Which of 11 crystals of space group P6/mmm has an elastic constant C13 of 126.51 GPa, within 4.00 GPa? Candidates are calculated one by one with PET-OMat-S in UPET 0.3.1.

Earlier calculations supply formation energy for all candidates, listed below.

```json
[
  {"candidate": "LaLuIr6B4", "formation energy (eV/atom)": -0.66},
  {"candidate": "KCo2Hg9", "formation energy (eV/atom)": 0.14},
  {"candidate": "YCo6Ge6", "formation energy (eV/atom)": -0.34},
  {"candidate": "CaHfCu10", "formation energy (eV/atom)": -0.06},
  {"candidate": "SrTiGa4", "formation energy (eV/atom)": -0.29},
  {"candidate": "Ni6MoSi6", "formation energy (eV/atom)": -0.45},
  {"candidate": "Co6MoSi6", "formation energy (eV/atom)": -0.46},
  {"candidate": "TbYZn4", "formation energy (eV/atom)": -0.40},
  {"candidate": "AgPt3B", "formation energy (eV/atom)": -0.22},
  {"candidate": "LuCo5", "formation energy (eV/atom)": -0.13},
  {"candidate": "ZrAg3B2", "formation energy (eV/atom)": 0.56}
]
```

Earlier results on crystals of space group P6/mmm show a trend: where formation energy is higher, elastic constant C13 is mostly lower. Candidates are chosen with this in mind.

1. First candidate: KCo2Hg9. Elastic constant C13: 19.57 GPa.
2. Result too low. Next candidate LaLuIr6B4, formation energy −0.66 eV/atom, lower than before. Result 198.79 GPa.
3. Linear estimate: formation energy near −0.34 eV/atom. YCo6Ge6, at −0.34 eV/atom, is nearest among those left and gives 81.47 GPa.
4. A straight line through the last two results puts the target at a formation energy of about −0.46 eV/atom. Closest remaining: Co6MoSi6 (−0.46 eV/atom), giving 134.45 GPa.
5. From a linear estimate, the target lies at a formation energy of about −0.44 eV/atom. Ni6MoSi6 has −0.45 eV/atom and yields 115.16 GPa.

Search closed without a match. From the results so far and the selection rule, the wanted crystal should have a formation energy between −0.46 eV/atom and −0.45 eV/atom, but none of the untried candidates falls in that range. Closest result: 134.45 GPa for Co6MoSi6.